## Matching a required minimum direct gap within a set of crystals that contain fluorine

The task is to find which of 13 crystals that contain fluorine has a minimum direct gap of 6.0 eV, within 0.3 eV. The minimum direct gap is calculated with LDA in GPAW 26.7.0, one candidate at a time. The following table gives, for each candidate, the mean nearest-neighbour distance obtained in earlier calculations.

| candidate | mean nearest-neighbour distance (Å) |
|---|---|
| ScF3 (ReO3 type) | 1.9821 |
| SrClF (P4/nmm) | 2.6262 |
| BaCdAsF (P4/nmm) | 2.6680 |
| CsPbF3 (cubic perovskite) | 2.5542 |
| Sr2CaF6 (P-3m1) | 2.3680 |
| KMgF3 (cubic perovskite) | 2.1159 |
| BaCuSeF (P4/nmm) | 2.5282 |
| BaBrF (P4/nmm) | 2.8472 |
| LiF (CsCl type) | 2.1507 |
| CdF2 (fluorite) | 2.2910 |
| SnF2 (fluorite) | 2.4721 |
| CsCdF3 (cubic perovskite) | 2.3694 |
| RbF (rock salt) | 2.7333 |

Within crystals that contain fluorine, earlier results show a larger mean nearest-neighbour distance mostly paired with a smaller minimum direct gap, and this is what guides the choice here.

We begin with KMgF3 and obtain 7.7 eV. Too high. Following the rule of thumb, we choose Sr2CaF6, whose mean nearest-neighbour distance of 2.3680 Å is larger, and find 7.0 eV. Joining the last two results by a straight line, we expect the target at a mean nearest-neighbour distance of about 2.7281 Å. Among those left, RbF (2.7333 Å) is nearest and gives 5.9 eV. With this, the crystal that matches the target of 6.0 eV has been found.